Finding the number of layers that gives WSeS (P6_3mc) a chosen band gap

Here we look for the number of layers at which the band gap of WSeS (P6_3mc) equals 0.45 eV, within 0.09 eV, based on PBE+D3(BJ) calculations in VASP 6.6.1. Runs are available only at the following settings: 1, 2, 3 and 4 layers.

Starting at 4 layers, the calculation gives 0.00 eV.

A first run at the edge of the range gave too low a value. There is nothing further out to try, so the search moves inward to 3 layers, which yields 0.41 eV. The result lies within the tolerance, and the search is finished.